HfO2 (P4_2/nmc): density against biaxial strain in the (001) plane

Search over biaxial strain in the (001) plane for HfO2 (P4_2/nmc). Goal: density = 10.1 g/cm³ within 0.1 g/cm³. Runs: PBE, CP2K. Runs are available only at -2, -1, 0, +1 and +2 %.

Initial setting +1 %, result 10.3 g/cm³. The result is too high, and stretching a crystal usually lowers its density. That points to +2 %, which was run next and gives 10.1 g/cm³. That meets the tolerance. No further runs needed.